## Finding the biaxial strain in the (100) plane that gives MgZn3O4 (I-42m) the strain normal to the plane I want

The question is at which biaxial strain in the (100) plane the strain normal to the plane of MgZn3O4 (I-42m) reaches 4.5 %, within 0.5 %, and r2SCAN calculations in the unnamed code are used to find it. The calculations can only be done at -3, -1.5, +1.5 and +3 %, not at values in between.

At -1.5 %, the first result is 2.2 %. Because a crystal that is stretched in a plane usually gets thinner across it, a result that is too low points toward -3 %. Running that setting gives 4.3 %. That meets the target within the tolerance, so we can stop here.